This search seeks the thickness of a film with (11-20) faces for which GaAlN2 (P3m1) has a mean nearest-neighbour distance of 1.8532 Å, with a tolerance of 0.0003 Å. Each run is a PBE calculation performed in VASP. Calculations are available only at the following settings: 4.8, 6.3, 7.9 and 9.5 Å.

The first run, at 4.8 Å, gives 1.8523 Å.

The initial calculation was made at an extreme setting and produced a value below the target. This leaves only settings on one side, and the search proceeds to 6.3 Å, for which the result is 1.8530 Å. This value satisfies the tolerance, and the search therefore ends.